How the share of La replaced by Y controls the volume per atom of La3NbO7 (Cmcm)

The question here is at which share of La replaced by Y the volume per atom of La3NbO7 (Cmcm) reaches 14.92 Å³, within 0.09 Å³, and we answer it with r2SCAN calculations in VASP. We're limited here, because the only settings available for a run are 0, 33.3, 50, 83.3 and 100 %.

Our opening run at 100 % yields 13.05 Å³. An extreme setting was tried first, and its value is too low. The search therefore moves to the remaining side, starting with 83.3 %, which yields 13.34 Å³.

That moved the right way but not far enough, so we go further, to 33.3 %, and get 14.27 Å³. We're heading in the right direction, just not far enough yet. Going on to 0 % gives 14.94 Å³. At 0 % the result is 14.94 Å³, close enough to 14.92 Å³, and the search ends after four runs.